In search of the right biaxial strain in the (001) plane: the strain normal to the plane of K2FeCoSe4 (C2)

The aim here is to find the biaxial strain in the (001) plane at which K2FeCoSe4 (C2) attains a strain normal to the plane of −1.363 %, to within 0.100 %. The answer comes from calculations with MACE-MPA-0, run in MACE 0.3.16. Within this study, a crystal can be computed at -2.4, -1.2, +1.2 and +2.4 % only.

A first calculation at −2.4 % yields 1.465 %. It is well established that a crystal that is stretched in a plane usually gets thinner across it. As the current result was too high, the setting +1.2 % was the sensible next choice, and it returned −0.702 %. The two latest results, joined by a straight line, suggest about +2.3 %. At +2.4 %, the closest available value, the calculation gives −1.346 %. This meets the target within the tolerance, and three runs were needed in all.